Calculations with PBE+D3(BJ) in the unnamed code are carried out on 8 crystals of space group R3m, one at a time, to find one with a density of 5.349 g/cm³, within 0.100 g/cm³.

The mean atomic mass is already known for each candidate and is listed in the following table.

```
candidate,mean atomic mass (u)
ZnSiSb2,84.2
NbTeS,84.2
ZnSnSe2,85.5
AgBiAsI,129.7
InSb3S6,67.2
ZnSiCS,34.4
Bi4Te3S3,131.5
Cd2PCl,72.8
```

For crystals of space group R3m, previous results indicate that the density is mostly higher where the mean atomic mass is higher. The next candidate is chosen on this basis. The first calculation is carried out for Bi4Te3S3 and yields a density of 7.481 g/cm³. The target has been exceeded, which calls for a lower mean atomic mass. The next candidate is ZnSnSe2, with 85.5 u, and the result is 5.295 g/cm³. The value agrees with the target of 5.349 g/cm³ within the tolerance, so this crystal is the one being looked for.